Setting the minimum direct gap of BiSb3Te5Se (R3m) by means of biaxial strain in the (001) plane

Runs with r2SCAN+D3(BJ) in VASP are used to find the biaxial strain in the (001) plane at which BiSb3Te5Se (R3m) reaches a minimum direct gap of 0.45 eV. A deviation of up to 0.01 eV is accepted. Calculations are available only at -3, -2, -1 and 0 %.

The search starts at 0 %. The result is 0.30 eV.

A value that is too low came from the first run. That run used a setting at the end of the range. The remaining candidates all lie on one side. -2 % comes next. The result is 0.40 eV.

A straight line through the last two runs reaches the target at about -3.0 %. The nearest available setting is -3 %. It gives 0.45 eV.

This is within the tolerance. The search ends here.